Volume per atom of ZnCd2Hg3Te3S3 (Cm) as a function of biaxial strain in the (001) plane

A target volume per atom of 29.95 Å³, with a tolerance of 0.04 Å³, is set for ZnCd2Hg3Te3S3 (Cm). The required biaxial strain in the (001) plane is located by calculations with PET-OMat-S in UPET. Runs are restricted to -1, -0.5, 0, +0.5 and +1 %.

A first run is made at 0 % and gives 30.38 Å³. Because stretching a crystal usually gives it more volume, and the value so far is too high, the search was moved to -0.5 %. A value of 30.18 Å³ was found. A straight-line estimate through the last two points gives about -1.08 %. The nearest available setting is -1 %, and it yields 29.98 Å³. This lies within the tolerance of the target, and the search is stopped here.